### Search among crystals that contain barium for a specified band gap

The aim is to find which of 10 crystals that contain barium has a band gap of 2.232 eV, to within 0.100 eV. The band gap is calculated for one candidate at a time with r2SCAN+rVV10 in VASP 6.6.1. For each candidate, the mean atomic mass is available in advance, as follows.

```
candidate             structure  mean atomic mass (u)
BaGe2                 CdI2 type                  94.2
BaAl2B2O7                   R32                  27.1
BaO2                     I4/mmm                  56.4
BaPbPCl                    Pmm2                 102.7
BaGaO2F                  P4/mmm                  51.6
BaMg2Sb2                  P-3m1                  85.9
BaGa2H2                   P-3m1                  55.8
BaMg2As2                  P-3m1                  67.2
BaGeO3         cubic perovskite                  51.6
Ba2SrCaTi4O12              I4mm                  39.3
```

The choice is guided by earlier results for crystals that contain barium, in which a higher mean atomic mass usually accompanies a smaller band gap. The search starts with BaGeO3, which gives 0.000 eV. The result lies below the target. The next choice, BaAl2B2O7, has a lower mean atomic mass of 27.1 u and gives 5.115 eV. A straight line through the two most recent results gives an estimated mean atomic mass of 40.9 u for the target. Ba2SrCaTi4O12, whose mean atomic mass of 39.3 u is the nearest available, gives 2.251 eV. This meets the target of 2.232 eV to within tolerance, and the search among the crystals ends.